Crystals of space group P4/mmm that contain oxygen screened for a target transverse speed of sound

Out of 11 crystals of space group P4/mmm that contain oxygen, one with a transverse speed of sound of 3.315 km/s is wanted, within 0.030 km/s. The transverse speed of sound of each candidate is calculated separately, with PBE in CP2K 2026.2.

For each candidate, the mean atomic mass is already known and is given in the following table.

\begin{tabular}{lr}
\hline
candidate & mean atomic mass (u) \\
\hline
Rb2Zr2O5 & 48.2 \\
ZrSnPb2O6 & 72.0 \\
BaZrSeO2 & 67.9 \\
Ba2ZrSnO6 & 58.1 \\
CaZrSeO2 & 48.5 \\
SrZrSeO2 & 58.0 \\
TiSnPb2O6 & 67.7 \\
ZrHfPb2O6 & 78.0 \\
KNaTa2O6 & 52.0 \\
CaCuO2 & 33.9 \\
ZrTiPb2O6 & 64.9 \\
\hline
\end{tabular}

In earlier results for crystals of space group P4/mmm that contain oxygen, the mean atomic mass and the transverse speed of sound mostly move in opposite directions, so that a higher mean atomic mass tends to mean a lower transverse speed of sound. The candidates are picked with this in mind. The search begins with Ba2ZrSnO6. Its transverse speed of sound is 3.765 km/s. This is too high, so the next candidate has a higher mean atomic mass: ZrSnPb2O6, whose mean atomic mass is 72.0 u. It gives 3.091 km/s. A linear estimate puts the target at a mean atomic mass of about 67.4 u. Of the remaining crystals, TiSnPb2O6 comes closest with 67.7 u, and its calculation gives 3.117 km/s. Since the value is too low, the next choice is ZrTiPb2O6, with a lower mean atomic mass of 64.9 u. The result is 3.284 km/s. The search stops here. Based on the results collected and the rule used for the search, the crystal we are looking for should have a mean atomic mass between 58.1 u and 64.9 u, but no candidate that has not yet been tried lies in that interval. The nearest value found was 3.284 km/s, for ZrTiPb2O6.